Goal: a maximum zone-centre phonon frequency without LO shift of 324 cm⁻¹ for Zn2HgTe2Se (P3m1), within 1 cm⁻¹, by choosing the pressure. Method: Stillinger-Weber, run in LAMMPS 22 Jul 2025. Only the settings 0, 2, 4 and 6 GPa are open to us.

At 0 GPa, the first run yields 303 cm⁻¹. The first run used an extreme setting. Its value is too low. Only settings on one side remain. The next run uses 4 GPa. It gives 321 cm⁻¹. The value moved toward the target but did not reach it. We continue to 6 GPa, which gives 328 cm⁻¹. 4 GPa and 6 GPa are neighbouring settings. The target of 324 cm⁻¹ lies between their results. Neither result is within the tolerance. The closest run is 4 GPa, at 321 cm⁻¹. A straight line between the two results reaches the target at about 4.9 GPa.